### Finding the pressure that gives Sr2ZrHfO6 (Fm-3m) a chosen density

The question now is at which pressure the density of Sr2ZrHfO6 (Fm-3m) reaches 6.44 g/cm³, to within 0.03 g/cm³. I answer it with PBEsol calculations in GPAW. My calculations are limited to the following settings: 0, 5, 10 and 15 GPa.

I begin at 10 GPa, which gives 6.77 g/cm³. The current result is too high. I use the fact that pressure raises the density, so 5 GPa is the natural next step. It gives 6.61 g/cm³. A linear estimate based on the last two runs points to about -0.3 GPa. At 0 GPa, the nearest available setting, the result is 6.43 g/cm³. The result lies within the tolerance of the target, so I am done after three runs.

I collect every run from the steps above in the following table, in the order in which they were made.

| pressure (GPa) | density (g/cm³) |
|---|---|
| 10 | 6.77 |
| 5 | 6.61 |
| 0 | 6.43 |